Pressure and the lattice parameter c of AlSb (R-3m)

This section determines, by r2SCAN calculations in VASP, the pressure for which the lattice parameter c of AlSb (R-3m) is 14.397 Å, within 0.020 Å. Results may be obtained at 0, 2, 4 and 6 GPa, but not at intermediate or other settings.

Starting at 0 GPa, the calculation gives 14.785 Å. At this stage the result was too high. It is known that pressure usually shortens the lattice parameters. Accordingly, the search moved to 2 GPa, where the calculated value was 14.640 Å. The straight line through the two most recent points crosses the target at about 5.4 GPa. A run at 6 GPa, the nearest available setting, gives 14.408 Å. This result lies within the tolerance, and the search ended.